# The effective hole mass of crystals of space group Immm and the search for a target value

The search is among 11 crystals of space group Immm. The target is an effective hole mass of 1.51 mₑ, within 0.05 mₑ. Calculations are made singly, with PBEsol in the unnamed plane-wave code.

Earlier calculations give the following values of minimum direct gap for the candidates.

<table>
<tr><th>candidate</th><th>minimum direct gap (eV)</th></tr>
<tr><td>Sc4InN5</td><td>0.7</td></tr>
<tr><td>Ba2SrS3</td><td>2.2</td></tr>
<tr><td>Y2AlN3</td><td>1.1</td></tr>
<tr><td>Sc3Al2N5</td><td>1.0</td></tr>
<tr><td>KIn2Cl3</td><td>2.0</td></tr>
<tr><td>SrCa2O3</td><td>2.8</td></tr>
<tr><td>NaLiCu2Se2</td><td>0.8</td></tr>
<tr><td>Li9Bi2Sb</td><td>0.6</td></tr>
<tr><td>SrZn2O3</td><td>1.9</td></tr>
<tr><td>NaLi2F3</td><td>7.5</td></tr>
<tr><td>Hf2SiSnO8</td><td>2.0</td></tr>
</table>

It has been found for crystals of space group Immm that, where the minimum direct gap is larger, the effective hole mass is mostly larger as well. This guides the search.

The first candidate is KIn2Cl3. Its effective hole mass comes out as 0.60 mₑ.

Too low a value is found. Next comes SrCa2O3, whose minimum direct gap is larger, at 2.8 eV. The result is 1.18 mₑ.

This is too low. So a crystal with a larger minimum direct gap is taken next: NaLi2F3, with 7.5 eV. It gives 2.15 mₑ.

Among the untried candidates, none has a minimum direct gap between 2.8 eV and 7.5 eV. This interval is where the wanted crystal is expected, given the results so far and the search rule. The search is therefore ended without a hit. The closest value was 1.18 mₑ, for SrCa2O3.